### Selecting a crystal from crystals that contain bismuth by its effective hole mass

The aim of this numerical experiment is to find, among 12 crystals that contain bismuth, one whose effective hole mass is 1.1 mₑ within 0.1 mₑ. The effective hole mass is calculated with PBE in CP2K, one candidate at a time. The geometries entering the calculations had been obtained earlier by relaxation with PBEsol.

Earlier calculations provide the band gap for every candidate, and these values are collected in the table below.

| candidate | band gap (eV) |
|---|---|
| ScAl2BiO6 (R3) | 2.8 |
| LiHf2BiO6 (R3) | 3.1 |
| LaSc2BiO6 (R3) | 3.0 |
| KZr2BiO6 (Amm2) | 3.5 |
| LiHfTiBiO6 (R3) | 2.7 |
| ScAl2BiO6 (I-42m) | 2.5 |
| KLaNbBiO6 (F-43m) | 1.4 |
| Y3BiSeSO4 (Amm2) | 2.1 |
| TaPb2BiO6 (Pmm2) | 1.3 |
| ScBi3O6 (P3m1) | 1.5 |
| KSn2BiO6 (Amm2) | 1.2 |
| ZnCdBi4Se8 (C2) | 0.3 |

For crystals that contain bismuth, earlier results indicate that a larger band gap mostly comes with a larger effective hole mass, so the next candidate is picked accordingly.

1. The calculation for ScAl2BiO6 (R3), the first candidate, yields 1.5 mₑ.
2. To bring the value down toward the target, a crystal with a smaller band gap is chosen next: ScAl2BiO6 (I-42m), at 2.5 eV, which gives 1.0 mₑ.

Since the value falls inside the tolerance, the search ends here with this crystal as the one sought.